# Finding a target volume per atom among crystals of the CdI2 type that contain carbon

This page records a search among 8 crystals of the CdI2 type that contain carbon for a volume per atom of 14.05 Å³, within 0.20 Å³. Each candidate is calculated in turn with PBE in VASP 6.6.1. The candidates are listed with their known mean atomic mass.

| candidate | mean atomic mass (u) |
|---|---|
| CO2 | 14.7 |
| Si2C | 22.7 |
| Al2C | 22.0 |
| W2C | 126.6 |
| MgC2 | 16.1 |
| CsC2 | 52.3 |
| In2C | 80.6 |
| Ta2C | 124.6 |

For crystals of the CdI2 type that contain carbon, earlier results indicate that the volume per atom is mostly larger when the mean atomic mass is higher. This trend was applied when selecting candidates.

In2C is calculated first, and its volume per atom comes out as 18.37 Å³.

The value lies above the target, and a candidate with a lower mean atomic mass is taken: MgC2 (16.1 u), which gives 8.47 Å³.

Following a straight line through the last two results, a mean atomic mass of about 52.5 u should fit. CsC2, with 52.3 u, is the nearest remaining and gives 13.89 Å³.

This crystal is therefore the one that was sought, and the search ends after three runs.